Target: a lattice parameter c of 9.744 Å for SnSiO4 (P2), within 0.009 Å. Calculations with r2SCAN in VASP search over share of Si replaced by Ge. Runs can be made at 0, 33.3, 66.7 and 100 % and at no other settings.

The search starts at 100 % and gets 9.919 Å.

The first run used the extreme setting and gave a value that is too high, so only settings on one side remain. The next is 33.3 %, which gives 9.814 Å.

The step helped but fell short. A run further on, at 0 %, yields 9.742 Å.

The result lies within tolerance, and the search is complete after three runs.

Interpolating between runs puts exactly 9.744 Å at about 0.9 %.